# The formation energy across crystals that contain zirconium and the search for a match

The question here is which of 16 crystals that contain zirconium has a formation energy of -2.70 eV/atom to within 0.10 eV/atom. We calculate the formation energy candidate by candidate with PBE, using GPAW. Earlier calculations give the mean nearest-neighbour distance for every candidate, as summarised in the following table.

| candidate | mean nearest-neighbour distance (Å) |
|---|---|
| ZrCuSi2 (P4/nmm) | 2.5586 |
| ZrSi3Ge3C (R3m) | 2.1406 |
| Zr2SN2 (P-3m1) | 2.2747 |
| Ba2Zr2Te3Se3 (P-6m2) | 2.9724 |
| Zr3Te2S (R32) | 2.8097 |
| Sr4ZrHfTi2O12 (I4/mmm) | 2.1646 |
| BaSrZrTiO6 (F-43m) | 2.1812 |
| ZrHfVN3 (P-3m1) | 2.2011 |
| SrZrAl2O6 (Imm2) | 1.9766 |
| ZrWO5 (I4mm) | 1.8777 |
| Sc3ZrGaIn (P3m1) | 2.9026 |
| CaZrSi2Ge2 (Imm2) | 2.5973 |
| ZrHfTi2Se8 (Cmm2) | 2.5223 |
| Sr2ZrPbO6 (C2/m) | 2.1885 |
| Sr2ZrSnO6 (I4/m) | 2.1899 |
| ZrWGe (P3m1) | 2.6509 |

Earlier work on crystals that contain zirconium shows that their mean nearest-neighbour distance and formation energy mostly rise together: a larger mean nearest-neighbour distance tends to mean a higher formation energy. This informs our choice.

1. First in line is Sr4ZrHfTi2O12. Its formation energy is -3.18 eV/atom.
2. The result falls short of the target, which points to a larger mean nearest-neighbour distance. We therefore take Zr2SN2 (2.2747 Å) and obtain -1.72 eV/atom.
3. A linear estimate from the two latest results points to a mean nearest-neighbour distance around 2.2008 Å, and ZrHfVN3 (2.2011 Å) is the nearest candidate still left. It gives -1.40 eV/atom.
4. Contrary to the rule of thumb, ZrHfVN3 takes us further from the target. The mean nearest-neighbour distance evidently does not decide everything, and the search goes on. Being above the target, this calls for a candidate with a smaller mean nearest-neighbour distance. BaSrZrTiO6, at 2.1812 Å, gives -3.18 eV/atom.
5. Since the value is too low, the next candidate should have a larger mean nearest-neighbour distance. We chose Sr2ZrSnO6, with 2.1899 Å, and found -2.77 eV/atom.

That result lies within the tolerance, which makes this crystal the one sought. The search took five runs in total.